Our question: at what isotropic strain does the band gap of CdSe (zinc blende) reach 0.35 eV, within 0.01 eV? We answer it with LDA calculations in the unnamed code. We can only run the calculation at a fixed set of settings. These are -3, -2.5, -2, -1.5, -1, -0.5, 0, +0.5, +1, +1.5, +2, +2.5 and +3 %.

The first run is at 0 %. It gives 0.41 eV. The value is above the target. With a single point we cannot yet see the direction. We try +1.5 %. The result is 0.32 eV.

Fit a straight line to the last two points. The target falls at roughly +1.00 %. So we run at +1 %, the nearest setting. We get 0.35 eV. That is within the tolerance, so the search ends.